We searched 12 crystals with the rock-salt structure for a lattice parameter a of 5.4327 Å (within 0.0600 Å). The lattice parameter a of each candidate was computed in turn with PBE+SOC in VASP.

For guidance we list the known mean atomic mass of each candidate:

| candidate | mean atomic mass (u) |
|---|---|
| GeTe | 100.11 |
| YP | 59.94 |
| YAs | 81.91 |
| HfB | 94.65 |
| SnSe | 98.84 |
| MgTe | 75.95 |
| PbTe | 167.40 |
| MgO | 20.15 |
| GeS | 52.34 |
| YBi | 148.94 |
| PbS | 119.63 |
| MgS | 28.18 |

Earlier results for crystals with the rock-salt structure show that those with a higher mean atomic mass mostly have a larger lattice parameter a, and we use this to guide the choice among them.

We begin with SnSe, whose lattice parameter a comes out at 6.0517 Å. The value lies above the target, so we move to YP, whose lower mean atomic mass of 59.94 u should help. It gives 5.6684 Å. Following a straight line through the previous two results, the target lies at a mean atomic mass of about 36.02 u. We therefore take MgS, whose mean atomic mass of 28.18 u is closest among the rest, and obtain 5.2231 Å. A straight line through the last two results puts the target at a mean atomic mass of about 43.13 u. Of the candidates left, GeS comes nearest, with 52.34 u, and it gives 5.4360 Å. This meets the target of 5.4327 Å within the tolerance, so the search ends with this crystal.